# Identifying, among crystals that contain niobium, a crystal with the required density of states near the Fermi level

The question is which of 15 crystals that contain niobium has a density of states near the Fermi level of 0.306 states/eV per atom, to within 0.020 states/eV per atom. The density of states near the Fermi level is calculated for one candidate at a time with CP2K at the PBEsol level. From earlier work, the volume per atom is available for each of the candidates, and is collected in the following table.

```
candidate      structure  volume per atom (Å³)
BaNbAg2Sb4          P4mm                25.595
NbTe           NiAs type                21.471
Nb4CN3              Cmmm                10.703
Ta2NbC3             Immm                10.916
NbC             P6_3/mmc                13.095
NbWSi3Ge              Cm                14.457
Nb3Os              Pm-3n                16.685
HfNbW2Mo4         P4/mmm                16.110
TaNbAl2           I4/mmm                16.503
KSrTaNbO6          F-43m                12.861
TaNbIr6            P-6m2                14.610
NbMo3             P2_1/m                16.220
Ta3NbGe4            Pmmm                17.911
NbCoSb      half-Heusler                17.561
Nb2CN               P3m1                13.496
```

In earlier results for crystals that contain niobium, the volumes per atom and densities of states near the Fermi level have mostly risen together, a larger volume per atom usually meaning a higher density of states near the Fermi level. The selection follows this pattern.

For NbC, the first crystal calculated, the density of states near the Fermi level is 0.467 states/eV per atom. To lower the result, a candidate with a smaller volume per atom is needed, and Ta2NbC3 (10.916 Å³) is calculated next, giving 0.306 states/eV per atom. The result agrees with the target of 0.306 states/eV per atom to within the tolerance, so this crystal is the one required.